Which of 11 crystals of four elements has a Debye temperature of 355.9 K, within 10.0 K? We calculated the Debye temperature with PBEsol in VASP 6.6.1, one candidate at a time.

The table below lists the mean nearest-neighbour distance of each candidate from earlier calculations.

| candidate | mean nearest-neighbour distance (Å) |
|---|---|
| MgMnTeSe (Pmm2) | 2.59 |
| LuYTa2O8 (P2) | 1.97 |
| BaW2PbO8 (I-4) | 1.94 |
| Cs2CdPbCl6 (Fm-3m) | 2.87 |
| SiGe2SnO8 (P2) | 1.85 |
| Al2GaBAs4 (Pmm2) | 2.34 |
| Al2Ag2SO3 (C2) | 1.98 |
| Hf2TaC2N (P3m1) | 2.23 |
| Cs2InAgBr6 (Fm-3m) | 2.93 |
| Al3GaSb3P (Cm) | 2.52 |
| Sc6InSnC2 (Fm-3m) | 2.43 |

Among crystals of four elements, a larger mean nearest-neighbour distance mostly goes with a lower Debye temperature, according to earlier results. This trend guided the search. For Sc6InSnC2, the first candidate, the Debye temperature is 534.0 K. The value is too high. The next candidate, Cs2CdPbCl6, has a larger mean nearest-neighbour distance of 2.87 Å and gives 174.5 K. The linear estimate for the mean nearest-neighbour distance is 2.65 Å. Among those left, MgMnTeSe is closest, at 2.59 Å. Its value is 188.7 K. The value is too low. The next candidate, Al3GaSb3P, has a smaller mean nearest-neighbour distance of 2.52 Å and gives 305.6 K. The search ends here with no result. The mean nearest-neighbour distance sought lies between 2.43 Å and 2.52 Å, as follows from the computed values and the search rule. None of the uncomputed candidates falls in this window. The closest result remains that of Al3GaSb3P, at 305.6 K, against a target of 355.9 K.